Target: a band gap of 0.374 eV ± 0.020 eV for Pb4SeS3 (R-3m). Runs with MS2 in VASP vary the pressure until the target is met. A prior relaxation with PBE supplies the structures used here. Runs are possible only at 0, 1.5, 3 and 6 GPa.

The first try uses 0 GPa and yields 0.564 eV.

The first run uses the setting at one end of the range and gives a value that is too high. Only settings on one side remain, so 3 GPa comes next. It gives 0.369 eV.

This lies within the tolerance, so the search ends after two runs.

By interpolation between the runs, exactly 0.374 eV would lie near 2.92 GPa.